9 crystals that contain aluminium. Looking for a band gap of 0.69 eV (within 0.07 eV). One calculation per candidate, PBEsol in VASP. Mean nearest-neighbour distance of the candidates, from earlier calculations:

| candidate | structure | mean nearest-neighbour distance (Å) |
|---|---|---|
| AlCo2 | cubic Laves | 2.4472 |
| Al2Ga3InSb3N3 | P31m | 2.1744 |
| Al4SbAs2P | Cm | 2.4391 |
| Hf2AlC | Imm2 | 2.2533 |
| Al2Ag2S3O | C2 | 2.1018 |
| ScAlN2 | Pmm2 | 2.0877 |
| Zn3Al2Si3N8 | Pm | 1.8059 |
| AlIn2TlSbAs3 | Cm | 2.5887 |
| Zn2AlIn3O8 | R-3m | 2.0076 |

Among crystals that contain aluminium, earlier results link a larger mean nearest-neighbour distance to a smaller band gap in most cases. The choice follows this. AlCo2 first. Result: 0.00 eV. Too low a result points to a smaller mean nearest-neighbour distance, and Hf2AlC, at 2.2533 Å, is calculated next, yielding 0.00 eV. Under target, so smaller mean nearest-neighbour distance next. Candidate ScAlN2, mean nearest-neighbour distance 2.0877 Å. Result: 0.72 eV. This is the one. We stop here.